I looked for a change in volume per atom of -0.4 %, within 0.1 %, among 10 zinc-doped crystals that contain tungsten. Each candidate was calculated in turn, using PBEsol in the unnamed code. From earlier calculations, the candidates have the following distances to the site's neighbours.

```
candidate   crystal structure                      defect  mean distance to neighbours (Å)
W                         bcc  Zn-doped, cell of 32 atoms                             2.75
WN                    WC type  Zn-doped, cell of 36 atoms                             2.24
W5Si6Ge4                   Cm  Zn-doped, cell of 30 atoms                             2.65
W2MoSi4Ge2                 Cm  Zn-doped, cell of 27 atoms                             2.65
Ta2NbAl12W               Pmmm  Zn-doped, cell of 32 atoms                             2.79
W4Si7Ge                  Amm2  Zn-doped, cell of 36 atoms                             2.64
WSi2                   I4/mmm  Zn-doped, cell of 27 atoms                             2.65
VAl2Fe4W               P4/mmm  Zn-doped, cell of 32 atoms                             2.53
Co3W                 P6_3/mmc  Zn-doped, cell of 24 atoms                             2.54
Ti3WSi2Ge2                 Pm  Zn-doped, cell of 32 atoms                             2.75
```

Earlier results help here. For zinc-doped crystals that contain tungsten, those with a larger distance to the site's neighbours mostly show a smaller change in volume per atom. So the distance to the site's neighbours guides the search.

1. Zn-doped Ti3WSi2Ge2 came first, with a result of 0.1 %.
2. The value was too high, so the next candidate needed a larger distance to the site's neighbours. Zn-doped Ta2NbAl12W has 2.79 Å. Its result was -0.3 %.

That matches -0.4 % within the tolerance. This is the one. It took two runs.